**Screening crystals that contain oxygen for a target density**

Among 14 crystals that contain oxygen, we search for one with a density of 4.167 g/cm³, within 0.200 g/cm³. Candidates are calculated one at a time with r2SCAN in the unnamed code. Known values of the mean atomic mass for the candidates:

| candidate | mean atomic mass (u) |
|---|---|
| BaSrZrSnO6 (Pmmm) | 53.09 |
| RbCOF3 (P2_1/c) | 28.41 |
| NbV3O8 (Cm) | 31.14 |
| Sr2TiBiO6 (P4/mmm) | 52.81 |
| AlGaAu2O4 (R-3m) | 69.33 |
| Ba6Pd5O15 (R32) | 61.39 |
| Li3Ag5O4 (C2/m) | 52.01 |
| Sr2Ca2As2O (Imm2) | 60.18 |
| Hf2N2O (I4/mmm) | 80.20 |
| HfSiGe2O8 (Pm) | 39.99 |
| BaRu2O6 (P-31m) | 48.38 |
| K4NbSbO6 (P3) | 38.92 |
| Cu3AgO2 (R-3m) | 55.08 |
| Ba2SrZr3O9 (Cmmm) | 52.00 |

Among crystals that contain oxygen, a higher mean atomic mass has mostly gone with a higher density in earlier results. The search uses this as a guide. The density of Ba6Pd5O15, the first candidate, comes out as 6.656 g/cm³. Since the value exceeds the target, HfSiGe2O8 follows, with a lower mean atomic mass (39.99 u) and a result of 6.842 g/cm³. With HfSiGe2O8, the result moved away from the target despite its mean atomic mass. The mean atomic mass is thus only a partial guide, and the search proceeds. Since the value exceeds the target, RbCOF3 follows, with a lower mean atomic mass (28.41 u) and a result of 3.046 g/cm³. By a straight line through the two latest results, the target lies near a mean atomic mass of 31.83 u. NbV3O8, at 31.14 u, is nearest and gives 4.300 g/cm³. This lies within tolerance, so this crystal is the one sought.